### Looking through crystals that contain indium for a given maximum zone-centre phonon frequency without LO shift

I am looking for a crystal among 10 crystals that contain indium whose maximum zone-centre phonon frequency without LO shift is 599.9 cm⁻¹, within 10.0 cm⁻¹. Each candidate is calculated in turn with PET-OMAD-S in UPET.

Below, the candidates are listed with their mean nearest-neighbour distance, taken from earlier calculations.

| candidate | mean nearest-neighbour distance (Å) |
|---|---|
| Ga2InSbAs2 (P3m1) | 2.5317 |
| GaIn3As2N2 (P-4m2) | 2.2709 |
| ScIn2N3 (P3m1) | 2.1227 |
| Ba3In2O5F2 (I4/mmm) | 2.3403 |
| Al2In2SbAs2N (Pmm2) | 2.3222 |
| In2CuAsS2 (I-4m2) | 2.4275 |
| In5Sb3As2 (Imm2) | 2.6967 |
| LiInS2 (Pmmm) | 2.5193 |
| GaIn3Cd2O8 (R-3m) | 2.1014 |
| Al3In3Sb5P (Pm) | 2.6222 |

For crystals that contain indium, those whose mean nearest-neighbour distance is larger have mostly had a maximum zone-centre phonon frequency without LO shift that is lower, according to earlier results. That guides which candidate comes next.

I start with In2CuAsS2, which gives 298.2 cm⁻¹. The result is below the target. I turn to a crystal with a smaller mean nearest-neighbour distance, GaIn3Cd2O8 (2.1014 Å), which gives 598.5 cm⁻¹. The search is complete after two runs, since this crystal is the one that was looked for.